Exercise: setting the energy above the undeformed crystal of SrTe (rock salt) by changing the shear strain ε_xy

Using PBE in the unnamed plane-wave code, we search for the shear strain ε_xy at which the energy above the undeformed crystal of SrTe (rock salt) equals 2.8 meV/atom within 0.1 meV/atom. You can only run the calculation at the following settings: +0.29, +0.57, +0.86, +1.14, +1.43, +1.71 and +2 %.

We start at +1.43 % and get 1.4 meV/atom. At this point the result is too low, and the energy rises as the crystal is deformed further. The search therefore continues with +1.71 %, which yields 2.0 meV/atom. The last step went the right way but not far enough, so we go on to +2 %. It gives 2.8 meV/atom. This is within the tolerance, so the search ends here.